At which pressure does CsPbI3 (cubic perovskite) reach a density of 5.36 g/cm³, within 0.02 g/cm³? We answer that by running PBEsol calculations in the unnamed plane-wave code. The runs are limited to 0, 0.5, 1 and 2 GPa, with nothing in between.

First try: 0 GPa, which gives 4.88 g/cm³. The value so far is too low, and we know that pressure raises the density. That points us to 1 GPa, which gives 5.13 g/cm³. The linear estimate from the last two runs puts the target at about 1.92 GPa. At 2 GPa, the nearest option, we get 5.35 g/cm³. This is close enough to 5.36 g/cm³, within the tolerance, so the search is done after three runs.